# Adjusting strain along [100] under uniaxial stress to set the volume per atom of SrCaRu2O6 (Imm2)

Calculations with PBEsol in VASP were used to find the strain along [100] under uniaxial stress at which the volume per atom of SrCaRu2O6 (Imm2) came to 11.673 Å³, to within 0.007 Å³. Runs were available for -1, 0, +1 and +2 %, and only for these.

At 0 %, the starting point, the result was 11.624 Å³.

+1 % was run next and gave 11.670 Å³. It lay on the side indicated by physics, since stretching a crystal usually gives it more volume and the value so far had been too low.

This was within the tolerance, and the search ended after two runs.